Which of 11 films with (100) faces has an ionisation energy of 11.400 eV, within 0.100 eV? To answer this, PBE0@PBE calculations are run in GPAW 26.7.0 on one candidate after another. Before these calculations, the structures were relaxed with a different method, PBE. For each candidate, the band gap is already known from earlier calculations. These values are listed below.

```
candidate      crystal structure                   film  band gap (eV)
Al2SeS(100)               Pmn2_1                  5.6 Å           1.98
AlGa3BP5(100)                  –  9 Å, B at the surface           2.20
SnPbSe2(100)              P4/nmm                  8.7 Å           1.91
SiGe(100)                   C2/m       11.9 Å, H-capped           2.24
Si2CN4(100)                 Aea2                  8.3 Å           5.76
AlIn2As3(100)              I-4m2                  6.4 Å           1.64
Ga3In2P5(100)               Imm2                  6.0 Å           1.90
MgZnF4(100)                 Cmmm                  6.7 Å           7.46
MgZnO2(100)               Pmn2_1                  6.6 Å           4.66
YClO(100)                 P4/nmm                  3.9 Å           7.28
SiGeN2O(100)                P2_1                 19.3 Å           5.17
```

Among films with (100) faces, earlier results show that those with a larger band gap mostly also have a higher ionisation energy. This trend guided the choice of candidates.

Starting with AlGa3BP5(100), the calculated ionisation energy is 6.266 eV. Since the result lies below the target, the next candidate should have a larger band gap. This is MgZnF4(100), with 7.46 eV, and its calculation gives 11.443 eV. Since this lies within the tolerance, the crystal in question is the one sought, and the search stops after two runs.